Using PBE in VASP 6.6.1, the pressure was adjusted from run to run to bring the Fermi velocity of MnAu2 (I4/mmm) to 8.163 ×10⁵ m/s, within 0.006 ×10⁵ m/s. The available settings are limited to 0, 5, 10 and 15 GPa.

Run 1 is at 0 GPa and gives 7.850 ×10⁵ m/s. An undershoot at the very first run, which used the outermost setting, leaves a single direction open. Moving one step in that direction, to 5 GPa, gives 8.049 ×10⁵ m/s. The last two runs, joined by a straight line, point to about 7.9 GPa. Taking the nearest available setting, 10 GPa, gives 8.148 ×10⁵ m/s. That moved towards the target without reaching it. Going further, to 15 GPa, yields 8.176 ×10⁵ m/s. The search closes with no setting found. 15 GPa gives the closest result, 8.176 ×10⁵ m/s, and is one of the two neighbouring settings 10 GPa and 15 GPa whose results bracket 8.163 ×10⁵ m/s. Joining those results with a straight line gives about 12.7 GPa for the target.